# Finding a wanted ionisation energy among films with (001) faces

Find one of 11 films with (001) faces whose ionisation energy is 4.397 eV, within 0.100 eV. You compute the candidates one after another using PBE+rVV10L in VASP 6.6.1. Before these calculations, another method, PBE, relaxed the structures. Earlier calculations give the band gap for every candidate. We collect these values in the following table.

| candidate | crystal structure | film | band gap (eV) |
|---|---|---|---|
| MgZnCdO3(001) | – | 9 Å, Cd at the surface | 0.167 |
| CaMgZnO3(001) | – | 9 Å, Ca at the surface | 1.249 |
| MgTiN2(001) | Pnma | 7.1 Å | 1.587 |
| LuN(001) | rock salt | 4.7 Å | 0.733 |
| Mg2ZnO3(001) | – | 9 Å, Mg at the surface | 1.241 |
| LuTaO4(001) | P2/c | 7.9 Å | 3.145 |
| HfSnO4(001) | P2/c | 5.3 Å | 1.979 |
| TiO2(001) | Pnma | 9.1 Å | 2.439 |
| Ge(001) | P4_32_12 | 8.9 Å, H-capped | 1.298 |
| ZrSiO4(001) | I4_1/a | 5.3 Å | 4.043 |
| TlBr(001) | rock salt | 13.5 Å | 2.609 |

Among films with (001) faces, those with a larger band gap mostly have a higher ionisation energy in earlier results, and this guides our choice. The first candidate is HfSnO4(001), and its ionisation energy comes out as 5.947 eV. Too high, so you choose LuN(001), whose band gap is smaller at 0.733 eV. The calculation gives 3.094 eV. A straight line through the last two results puts the target at a band gap of about 1.302 eV. Of the candidates left, Ge(001) comes nearest with 1.298 eV, and it gives 5.137 eV. From a linear estimate, the target sits at a band gap of about 1.093 eV. Mg2ZnO3(001), with 1.241 eV, is the nearest candidate left and gives 4.439 eV. The value is close enough to 4.397 eV, so this crystal is the answer.